# The mean nearest-neighbour distance of SrZr2PbO6 (I-42m) as a function of biaxial strain in the (001) plane: search for the target value

Sought is the biaxial strain in the (001) plane at which SrZr2PbO6 (I-42m) has a mean nearest-neighbour distance of 2.205 Å, within 0.002 Å. Calculations with PBEsol in the unnamed code are used. The settings available for runs are limited to -3, -1.5, 0, +1.5 and +3 %.

At 0 %, a value of 2.191 Å is obtained. It is known that stretching a crystal usually moves its atoms apart. With the current value too low, +1.5 % was therefore chosen next, and 2.198 Å was obtained. From a straight line through the last two results, the target is expected at about +3.0 %. The run at +3 %, the nearest possible, gives 2.206 Å. This is within the tolerance, and the search ends.